A target substitution energy among point defects in crystals that contain tin

I searched 14 point defects in crystals that contain tin for a substitution energy of 1.13 eV, allowing 0.20 eV either way, calculating one candidate at a time with r2SCAN in VASP 6.6.1.

Each candidate's change in volume per atom is known from earlier calculations and is given in the following table.

```
candidate	crystal structure	defect	change in volume (%)
HfNiSn	half-Heusler	Al-doped, cell of 24 atoms	-0.779
WSnO5	C2	Bi-doped, cell of 28 atoms	2.671
YNbNi2Sn2	R3m	Ca-doped, cell of 24 atoms	0.576
Si2SnN4	P2_1/m	B-doped, cell of 28 atoms	-2.143
SrSnB2O6	R-3	In-doped, cell of 40 atoms	1.185
BeAg2SnS4	I-4	Ge-doped, cell of 32 atoms	-1.761
Si5Sn	P3m1	Bi-doped, cell of 24 atoms	0.428
Zr2SnC	P6_3/mmc	Cl-doped, cell of 32 atoms	1.615
Cu2HgSnS4	I-42m	Ga-doped, cell of 32 atoms	-1.750
Ba2TiSnO6	Fm-3m	Bi-doped, cell of 40 atoms	2.296
Si5SnC6	P31m	Fe-doped, cell of 36 atoms	0.800
SiGeSnN4	Imma	Al-doped, cell of 28 atoms	-0.291
Sn2SeO3	R-3m	P-doped, cell of 24 atoms	0.490
InNi3Sn2	P6/mmm	Pb-doped, cell of 36 atoms	0.509
```

For point defects in crystals that contain tin, the earlier data suggest a pattern: the change in volume per atom and the substitution energy mostly rise together. So when I needed a higher substitution energy, I looked at candidates with a larger change in volume per atom.

I calculated Al-doped HfNiSn first. The result was 0.77 eV. The value lies below the target, so I went on to Al-doped SiGeSnN4, whose change in volume per atom is larger (−0.291 %). It gave −1.40 eV. With Al-doped SiGeSnN4 the value moved away from the target, which the rule of thumb did not predict. The change in volume per atom is not the whole story, and I continued. Since the result was too low, the next candidate needed a larger change in volume per atom. I chose Bi-doped Ba2TiSnO6, with 2.296 %, and got 3.22 eV. From a linear estimate through the last two results, the target lies near a change in volume per atom of 1.126 %. The closest remaining candidate is In-doped SrSnB2O6, at 1.185 %. It gave 2.38 eV. Too high. I picked Bi-doped Si5Sn next, with a smaller change in volume per atom of 0.428 %, and obtained 1.18 eV. With this result within the tolerance, the search is over after five runs, and this is the crystal I was after.